To find the strain along [1-100] under uniaxial stress at which Hf5GaSn3 (P6_3/mcm) had a density of 12.094 g/cm³, within 0.006 g/cm³, a series of PBEsol calculations was run in the unnamed code. Runs were possible at -1.5, -1, -0.5 and 0 % and at no intermediate or further settings.

Starting at 0 %, the first result was 12.051 g/cm³. Because stretching a crystal usually lowers its density, and the value obtained so far was too low, the appropriate next setting was -1 %. It gave 12.113 g/cm³.

Drawing a straight line through the last two results placed the target near -0.69 %. The closest setting available was -0.5 %, and it gave 12.082 g/cm³. No setting met the tolerance. The neighbouring settings -1 % and -0.5 % bracketed the target of 12.094 g/cm³, and the nearer result came from -0.5 %, at 12.082 g/cm³. Linear interpolation between them placed the target at about -0.69 %.